### A target ionisation energy among films that contain phosphorus

Target: an ionisation energy of 4.657 eV, within 0.040 eV, among 9 films that contain phosphorus. Candidates were calculated one by one with PBEsol in GPAW. The crystal structures had been relaxed beforehand with PBE. The band gap of each candidate is already known from earlier calculations:

| candidate | crystal structure | film | band gap (eV) |
|---|---|---|---|
| AlGa2SbP2(100) | I-4m2 | 4.1 Å | 0.933 |
| Al4GaAs2P3(100) | Imm2 | 7.9 Å | 1.278 |
| Al2AsP(010) | Cm | 11.9 Å | 1.056 |
| LiMgP(10-10) | P-62m | 5.7 Å | 0.299 |
| In5Sb3P2(110) | – | 12 Å, P at the surface | 0.313 |
| AlGaIn2P4(11-20) | P3m1 | 4.0 Å | 2.018 |
| AlInP2(11-20) | R3m | 10.1 Å | 1.076 |
| In3SbAsP(100) | Imm2 | 6.6 Å | 0.234 |
| AlGa2InP4(010) | Cm | 9.9 Å | 1.471 |

For films that contain phosphorus, earlier results show that a larger band gap mostly goes with a higher ionisation energy. The choice of candidate follows this. The first candidate is Al2AsP(010), with an ionisation energy of 5.524 eV. Too high. A smaller band gap should help, so In3SbAsP(100) (0.234 eV) comes next, giving 4.645 eV. This is the crystal sought, so the search ends here.